For Si3Sn (P-4m2), the question is which biaxial strain in the (110) plane brings the volume per atom to 23.467 Å³, within 0.040 Å³. This is answered by calculations with PBEsol in VASP. Runs are limited to -1, 0, +1 and +2 %, and no intermediate settings are available.

We begin at 0 %, which gives 23.228 Å³. So far the value is too low. It is known that stretching a crystal usually gives it more volume. The search therefore moves to +2 %, which gives 23.718 Å³. From the last two runs, a linear estimate puts the target at roughly +1.0 %. The run at +1 %, the nearest available setting, gives 23.489 Å³. The deviation from the target is now within the tolerance. In all, three runs were made.